# Effect of biaxial strain in the (010) plane on the strain normal to the plane of WMo3S8 (Pmm2)

At which biaxial strain in the (010) plane does the strain normal to the plane of WMo3S8 (Pmm2) reach −1.14 %, within 0.20 %? Calculations with CHGNet 0.3.0+D3(BJ) in the chgnet package answer this question. Runs are restricted to -1.6, -0.8, +0.8 and +1.6 %, and no intermediate settings can be computed.

The first run, at −1.6 %, gives 1.35 %. So far the value is too high. Since a crystal that is stretched in a plane usually gets thinner across it, the next setting lies on the side that corrects this, and +0.8 % gives −0.73 %.

According to a straight line through the last two runs, about +1.27 % should meet the target. The run at +1.6 %, the closest setting, gives −1.48 %. Although −1.14 % lies between the results for +0.8 % and +1.6 %, two neighbouring settings, neither is within the tolerance, and the search stops without a match. The nearer is +1.6 %, giving −1.48 %. Linear interpolation between them reaches the target at about +1.24 %.